Using PBE in VASP 6.6.1, we look for the strain along [100] under uniaxial stress at which Na2CaIN (P4/mmm) has a uniaxial stress of −1.548 GPa, give or take 0.100 GPa. Runs are limited to -3, -1.5, +1.5 and +3 %, and no other setting can be chosen.

Our first setting is +3 %. The result is 1.176 GPa. The next run uses +1.5 %. It was chosen because the value so far is too high and because more stretching needs more tensile stress. The result is 0.625 GPa.

A linear estimate based on the last two runs points to about −4.4 %. At −3 %, the closest setting available, we obtain −1.484 GPa. This meets the target within the tolerance, and the search is complete after three runs.

The following table gives each run from the steps above, in the order in which they were made.

| strain (%) | uniaxial stress (GPa) |
|---|---|
| 3 | 1.176 |
| 1.5 | 0.625 |
| −3 | −1.484 |